Among 9 crystals of space group P6_3mc that contain phosphorus, we are looking for one with a formation energy of -0.230 eV/atom, within 0.030 eV/atom. We compute the formation energy for one crystal after another, using PBE+D3(BJ) in VASP. Earlier calculations give us the mean nearest-neighbour distance of every candidate, as listed here:

<table>
<tr><th>candidate</th><th>mean nearest-neighbour distance (Å)</th></tr>
<tr><td>MoPI</td><td>2.55</td></tr>
<tr><td>VPC2</td><td>1.83</td></tr>
<tr><td>WPI</td><td>2.55</td></tr>
<tr><td>NaCdP</td><td>2.63</td></tr>
<tr><td>AlGaBP3</td><td>2.20</td></tr>
<tr><td>TaPC2</td><td>1.86</td></tr>
<tr><td>NaMgP</td><td>2.62</td></tr>
<tr><td>MoPBr</td><td>2.49</td></tr>
<tr><td>NbPC2</td><td>1.85</td></tr>
</table>

For crystals of space group P6_3mc that contain phosphorus, earlier results suggest that a larger mean nearest-neighbour distance mostly goes with a lower formation energy. That tells us which candidate to try.

Our first choice is MoPI, and we get -0.143 eV/atom.

The result exceeds the target. The next choice, NaCdP, has a larger mean nearest-neighbour distance of 2.63 Å and gives -0.237 eV/atom.

So this crystal is the one we wanted, and we are done.